## Which of the crystals of space group Amm2 has the longitudinal speed of sound we need

Goal: find, among 15 crystals of space group Amm2, a crystal whose longitudinal speed of sound is 6.887 km/s give or take 0.200 km/s. Method: GFN1-xTB, code: tblite, one crystal per run. Earlier calculations give the volume per atom for each candidate, as listed below.

```
candidate	volume per atom (Å³)
Ga4SbP3	23.927
Si7Sn	22.972
B4SbP3	13.103
In4AsP3	26.915
HfSi3C4	12.457
In3TlAs3P	28.305
Si5SnC2	16.544
Si5Ge2Sn	23.525
Al4SbP3	22.073
TiSi3C4	11.317
Al10GaInAs12	22.146
GeSnC14	7.169
Al4As3P	21.535
AlGa3SbAs3	24.636
ZrSi3C4	12.462
```

Earlier results tell us that for crystals of space group Amm2, the longitudinal speed of sound is mostly lower when the volume per atom is larger. That guides the choice here. For Al10GaInAs12, the first candidate, the longitudinal speed of sound is 4.860 km/s. Below target, so we go to Si5SnC2, whose volume per atom is smaller at 16.544 Å³. Result: 6.819 km/s. This is within the tolerance, so the search ends with this crystal after two runs.